We have 12 crystals that contain titanium and want the one whose formation energy is -3.1409 eV/atom, give or take 0.1000 eV/atom. Each candidate is calculated separately with PBE in SIESTA.

From earlier calculations we already know the mean nearest-neighbour distance of each candidate:

| candidate | structure | mean nearest-neighbour distance (Å) |
|---|---|---|
| TiO2 | P3_221 | 1.816 |
| TiCr3Al2C2 | P3m1 | 2.159 |
| BaCaHfTiO6 | F-43m | 2.168 |
| Zr2TiNbN4 | Cmmm | 2.218 |
| CsTi2InO6 | P4/mmm | 2.108 |
| Ti7CrCN3 | C2 | 2.025 |
| TiTa2NbSi8 | Pmm2 | 2.532 |
| Ti3Zn | Pmm2 | 2.811 |
| Ti7Nb | Im-3m | 2.826 |
| Ti3Hg | Pm-3n | 2.674 |
| TiTaSiC | R3m | 2.296 |
| TiNb2VO8 | C222 | 1.989 |

Among crystals that contain titanium, a larger mean nearest-neighbour distance has mostly gone together with a higher formation energy in earlier results, and we can use that to pick candidates.

Starting with TiTaSiC, the result is -0.6128 eV/atom.

The result is above the target, so I moved to a crystal with a smaller mean nearest-neighbour distance, namely TiO2 (1.816 Å). That gives -3.1082 eV/atom.

So this crystal is the one, found after two runs.